The aim is to find, among 16 crystals that contain beryllium, one with a band gap of 1.82 eV (tolerance 0.10 eV). Candidates are calculated one by one using PBEsol in the unnamed plane-wave code. For each candidate, the formation energy is already known from earlier calculations and is given here.

```
candidate	structure	formation energy (eV/atom)
BeCdHgSe3	P3m1	-0.417
Zn4BeSe5	I-4	-0.690
Mg2Be2TeSe3	R3m	-0.742
BeAgN	P2_1/c	-0.196
Be7HgTe2Se6	Amm2	-0.578
BeInN	Cmce	-0.407
BeAu	P2_13	-0.205
ZnBeS2	I-42d	-0.962
ZnBeCdTe3	Cc	-0.356
BeInN	P2_1/c	-0.408
BeCd4Te4Se	R3m	-0.358
Be2Pb2As3P	R3m	0.099
ZnBe2CdTeSe3	Cm	-0.586
Be4Te3O	P-43m	-0.584
ZnBeS2	Pmc2_1	-0.949
BeCd5Se3S3	P3m1	-0.605
```

Earlier work on crystals that contain beryllium suggests that their formation energies and band gaps mostly move in opposite directions, a higher formation energy going with a smaller band gap. That guided the selection here.

A first calculation for BeCd4Te4Se returns 0.54 eV. As the result falls short of the target, the next candidate has a lower formation energy. Zn4BeSe5 (-0.690 eV/atom) yields 1.72 eV. This crystal meets the target within the tolerance, and the search finished after two runs.